The aim is to find the pressure at which the lattice parameter a of LiBr (rock salt) reaches 5.0533 Å, to within 0.0300 Å. This is answered with PBEsol calculations in ABINIT 10.8.3. Calculations can be run only at the following settings: 0, 5, 10, 15 and 20 GPa.

Starting at 0 GPa yields 5.4098 Å.

The value so far is too high. Since pressure usually shortens the lattice parameters, the next setting lies on the side this indicates, and 5 GPa gives 5.1802 Å.

Fitting a straight line to the last two results puts the target at roughly 7.8 GPa. The closest setting that can be used is 10 GPa, and it gives 5.0347 Å.

This is within tolerance of the target, so the search ends here.